The target is a density of states near the Fermi level of 0.27 states/eV per atom for CdSnSe2 (P-6m2), with a tolerance of 0.01 states/eV per atom. We vary the pressure and calculate each setting with r2SCAN+rVV10 in VASP 6.6.1. Only the settings 0, 1.5, 3 and 6 GPa can be computed, and the search is restricted to these values.

The first run, at 0 GPa, gives 0.21 states/eV per atom.

Because the first run already sat at the end of the range and came out too low, every remaining setting lies on one side of it. We therefore continued with 3 GPa and obtained 0.35 states/eV per atom.

A straight line through the last two runs reaches the target at about 1.3 GPa. The nearest available setting is 1.5 GPa, which gives 0.27 states/eV per atom.

Since this is within the tolerance, we stop here.